## Which of the crystals that contain titanium has the wanted electronic permittivity?

The aim here is to find, among 10 crystals that contain titanium, one with an electronic permittivity of 6.9 to within 0.2. Each candidate is calculated in turn using PBE in VASP.

The band gap of every candidate is already known from earlier calculations. The table below collects these values.

```
candidate  structure  band gap (eV)
SrTiO3          Imma            1.9
Zr2TiSiO8       Cmm2            2.2
Rb2TiCl6       Fm-3m            2.2
SrTi2SnO6     P4/mmm            1.6
NaTiTlF6       F-43m            3.8
TiGeO4        Pmn2_1            1.6
CaLa2TiO6        R-3            3.2
Ti3SiO8         Immm            1.5
TiSiN2O           Cm            2.0
ZrHf2TiO8         P2            3.0
```

For crystals that contain titanium, a larger band gap has mostly gone along with a lower electronic permittivity in earlier results. That trend guides which candidate to try.

The first candidate is TiGeO4, with an electronic permittivity of 6.0. The value falls short, so we move to Ti3SiO8, with a smaller band gap of 1.5 eV, and obtain 7.0. The result of 7.0 for Ti3SiO8 is close enough to 6.9, so we stop here after two runs.